Using PBEsol in Quantum ESPRESSO, we will search for the biaxial strain in its plane at which the mean nearest-neighbour distance of CuSnO2 (single layer) comes to 2.011 Å, allowing a deviation of 0.002 Å. You cannot pick any value you like here. Runs are possible at -1.5, -0.75, 0, +0.75 and +1.5 %, and at no other settings.

As a first run, we take 0 %. This gives 1.999 Å. So far the value is too low. Since stretching a crystal usually moves its atoms apart, the next setting should lie on the side this points to, so we try +1.5 %. It gives 2.020 Å. A straight line through the last two runs reaches the target at about +0.86 %. The nearest available setting is +0.75 %, which gives 2.010 Å. This result is close enough to the target of 2.011 Å, and the search stops here after three runs.